Our goal: tune the thickness of a film with (001) faces until the minimum direct gap of CaSe (rock salt) comes to 3.375 eV, to within 0.007 eV. Each run is an HSE06@PBE calculation done in GPAW. Before any of this, the structures had already been relaxed with PBE. The list of possible settings is short: 8.9, 11.9, 14.9 and 17.9 Å. Nothing outside that list can be run.

The first run is at 8.9 Å, and it gives 3.445 eV. Since the first run sat at one end of the range and its value was already too high, there is only one direction left to go. So we move to 14.9 Å, which gives 3.327 eV.

With the target between the results at 8.9 Å and 14.9 Å, the natural next step is 11.9 Å, which gives 3.378 eV. Close enough, so no further runs are needed.